The question here is what strain along [010] under uniaxial stress brings the density of AlGaO3 (C2/m) to 4.71 g/cm³, within 0.01 g/cm³. Runs with MACE-MPA-0+D3(BJ) in MACE are used to find it. The settings covered by the runs are -3, -1.5, 0, +1.5 and +3 %. No other settings can be checked with this data.

Starting at +3 %, the calculation gives 4.65 g/cm³. At this point the value is too low. The search continues on the side given by the fact that stretching a crystal usually lowers its density, which leads to +1.5 % and a result of 4.68 g/cm³.

From a straight line through the last two points, the target lies at about 0.0 %. The run at 0 %, which is closest to that, gives 4.71 g/cm³. That lies close enough to the target of 4.71 g/cm³, so no further runs are needed.